At which biaxial strain in the (0001) plane does the maximum zone-centre phonon frequency without LO shift of Ni5AuSn6 (R-3) come to 250.8 cm⁻¹, within 0.6 cm⁻¹? The question is addressed by calculations with PBEsol, carried out in the unnamed code. Calculations are available only at -2.25, -1.5, -0.75 and 0 %, so the question can be answered only for these settings.

For the first run, at 0 %, the value obtained is 258.2 cm⁻¹. Because the opening run at the extreme end of the range already produced a value above the target, the search could move in one direction only. At -0.75 % the result was 254.7 cm⁻¹. From a straight line through the latest two points, the target is expected at about -1.59 %. The next run therefore uses -1.5 %, the closest available setting, and yields 250.7 cm⁻¹. This lies within the tolerance, and the search ends.